**Selecting one of the crystals of the Cu3Au type by its minimum optical phonon frequency**

The aim is to find, among 10 crystals of the Cu3Au type, a crystal whose minimum optical phonon frequency is 145 cm⁻¹ within 3 cm⁻¹. Each candidate is calculated in turn with PET-OMAD-S in UPET.

For all candidates, the mean atomic mass is known in advance, as listed below.

```
candidate  mean atomic mass (u)
CuAg3                      96.8
YIn3                      108.3
Ag3Au                     130.1
MgIn3                      92.2
LaIn3                     120.8
Sc3In                      62.4
ZrAl3                      43.0
Cu3Sn                      77.3
Ni3Sn                      73.7
ScIn3                      97.4
```

We rely on a trend found in earlier results for crystals of the Cu3Au type. A higher mean atomic mass there mostly comes with a lower minimum optical phonon frequency. This trend informs which candidate to try. The first calculation, for Ag3Au, gives 104 cm⁻¹. The value lies below the target. The next choice is YIn3, with a lower mean atomic mass of 108.3 u. It gives 94 cm⁻¹. YIn3 does not follow the rule of thumb, as its result moved away from the target. Other factors besides the mean atomic mass play a role. Since the value is too low, Cu3Sn is taken next for its lower mean atomic mass of 77.3 u. The result is 100 cm⁻¹. Since the value is too low, ZrAl3 is taken next for its lower mean atomic mass of 43.0 u. The result is 205 cm⁻¹. A linear estimate gives a mean atomic mass of about 62.6 u. Among the remaining candidates, Sc3In comes closest at 62.4 u. It gives 145 cm⁻¹. This crystal meets the target within the tolerance. The search is complete.